# SiO2 (rutile): minimum direct gap against biaxial strain in the (001) plane

The question is what biaxial strain in the (001) plane brings the minimum direct gap of SiO2 (rutile) to 6.26 eV, give or take 0.02 eV. It is settled by r2SCAN+rVV10 calculations in VASP. Runs are possible only at -0.75, 0, +0.75 and +1.5 %.

A first run is made at 0 %. It gives 6.53 eV. Too high. The direction is not yet known, so a second run is made at +0.75 %. It gives 6.40 eV. Drawing a straight line through the last two results puts the target near +1.56 %. At +1.5 %, the nearest available, the value is 6.27 eV. The result is within the tolerance. The search is complete after three runs.